The question is at which biaxial strain in the (100) plane the minimum direct gap of PbTiO3 (Amm2) reaches 2.43 eV, within 0.02 eV. We answer it with optB88-vdW calculations in SIESTA. The structures used here were first relaxed with PBE. The tabulated values were then calculated on those fixed structures. Keep in mind that the calculations are available at -3, -2, -1 and 0 % and at no other settings.

At 0 %, the result is 2.69 eV. Starting from an extreme setting, the first result was too high. Settings on that side are exhausted by definition, so we move inward to −1 %. The result there is 2.60 eV.

The last two runs suggest, by a straight line, a setting of about −2.9 %. At −3 %, the closest available, the result is 2.23 eV. A straight line through the last two runs reaches the target at about −1.9 %. The nearest available setting is −2 %, which gives 2.42 eV. That result is close enough to the target, and the search ends.